# FeNi4Ru3 (R-3m): volume per atom controlled by pressure

We sought the pressure at which the volume per atom of FeNi4Ru3 (R-3m) reaches 11.788 Å³ within 0.020 Å³, using CHGNet 0.3.0 calculations in the chgnet package. Calculations are available only at the following settings: 0, 2.5, 5 and 7.5 GPa.

An initial calculation at 0 GPa yields 12.142 Å³. Because pressure lowers the volume per atom, a value that is too high indicates on which side the target lies. The next run was therefore made at 2.5 GPa and yielded 11.990 Å³. From a linear estimate based on the last two runs, the target should be reached near 5.8 GPa. The run at 5 GPa, the nearest available setting, gives 11.850 Å³. The last step went in the right direction but not far enough, so the next run was made further on, at 7.5 GPa. It gives 11.740 Å³. Although the target of 11.788 Å³ is bracketed by the results at the adjacent settings 5 GPa and 7.5 GPa, neither result lies within the tolerance. Of the two, 7.5 GPa comes closest, giving 11.740 Å³. Interpolating linearly between them places the target near 6.4 GPa.